## Finding the biaxial strain in the (001) plane that gives Mg2ZnCdO4 (Pm) a target in-plane stress

We want the in-plane stress of Mg2ZnCdO4 (Pm) to come to -1.842 GPa, give or take 0.200 GPa, and we look for the biaxial strain in the (001) plane that does this. Each run is an AM05 calculation in SIESTA. We can only run the calculation at the following settings: -1.6, -0.8, +0.8 and +1.6 %.

At +1.6 %, the starting point, the result is 2.304 GPa. The value so far is too high. Since more stretching needs more tensile stress, the next run uses +0.8 %, which gives 1.147 GPa. A straight line through the last two runs reaches the target at about -1.27 %. The nearest setting available is -1.6 %, and it gives -2.283 GPa. Between -1.6 % and +0.8 % the result crosses the target, so we go to -0.8 % and obtain -1.115 GPa. Between -1.6 % and -0.8 % there is no further setting to try, and neither of them comes within the tolerance of the target, even though -1.842 GPa lies between their results. The closer one is -1.6 %, giving -2.283 GPa. Drawing a straight line between the two results, the target is reached at about -1.30 %.